# Target net spin moment per atom in crystals of space group Pm

This search looks for a net spin moment per atom of 0.72 μB, within 0.04 μB, among 8 crystals of space group Pm. Each candidate is calculated in turn, using PBEsol in SIESTA. Below is the mean nearest-neighbour distance for each candidate. These values come from earlier calculations.

| candidate | mean nearest-neighbour distance (Å) |
|---|---|
| CoNi3Ag2Sn2 | 2.5932 |
| FeCo2Pd5 | 2.5615 |
| V3In3As8 | 2.4646 |
| Co2Pd5Pt | 2.5953 |
| MnCo2Pd5 | 2.5734 |
| VNi2PtSi4 | 2.3173 |
| V2NiPt3Si2 | 2.3919 |
| HfTi2VO8 | 1.8376 |

The choice follows a trend seen in earlier results for crystals of space group Pm. When the mean nearest-neighbour distance is larger, the net spin moment per atom is mostly larger too. Candidate 1 is V3In3As8, with a result of 0.06 μB. Below the target, so we move to a larger mean nearest-neighbour distance. Co2Pd5Pt has 2.5953 Å and gives 0.73 μB. This crystal meets the target of 0.72 μB. The search ends here.